### Mean nearest-neighbour distance of ZnSe (zinc blende) as a function of biaxial strain in the (111) plane

For ZnSe (zinc blende), the biaxial strain in the (111) plane is sought that gives a mean nearest-neighbour distance of 2.4203 Å to within 0.0020 Å. Each setting is evaluated with PBEsol in Quantum ESPRESSO 7.5. Runs can be carried out at -2, -1, 0, +1 and +2 %, and at no other settings.

For the first run, at -2 %, the value obtained is 2.4129 Å. Given that stretching a crystal usually moves its atoms apart, and that the present value is too low, the setting -1 % follows. Its result is 2.4249 Å. The target 2.4203 Å falls between the results for -2 % and -1 %, which are adjacent settings. Both miss the tolerance. Closest: -1 %, at 2.4249 Å. A straight line between the two results crosses the target near -1.4 %.